At what share of Bi replaced by Mg does the volume per atom of LiBi (P4/mmm) come to 21.25 Å³, within 0.20 Å³? Calculations with PET-OMat-S in UPET 0.3.1 answer this. The computed data cover only the settings 0, 25, 50, 75 and 100 %.

At 0 % the result is 24.23 Å³. Since the result at the extreme setting was already too high, the search continues on the one remaining side with 50 %, which gives 21.22 Å³.

The target of 21.25 Å³ is thus met within the tolerance. Interpolation between the runs places the exact value of 21.25 Å³ at about 49.5 %.